**Strain normal to the plane of HfNb4C2N3 (R3m) as a function of biaxial strain in the (0001) plane**

Runs in VASP 6.6.1 with PBEsol are used to find the biaxial strain in the (0001) plane at which the strain normal to the plane of HfNb4C2N3 (R3m) comes to 0.71 %, to within 0.10 %. Calculations are limited to -1.6, -0.8, +0.8 and +1.6 %.

Starting at +1.6 %, the value comes out at −1.42 %. So far the result is too low. It is known that a crystal that is stretched in a plane usually gets thinner across it. The search therefore moves to +0.8 %, which gives −0.70 %. A straight line through the two latest points meets the target at roughly −0.77 %. Next is −0.8 %, the nearest available, giving 0.71 %. This lies close enough to the target of 0.71 %, and the search stops after three runs.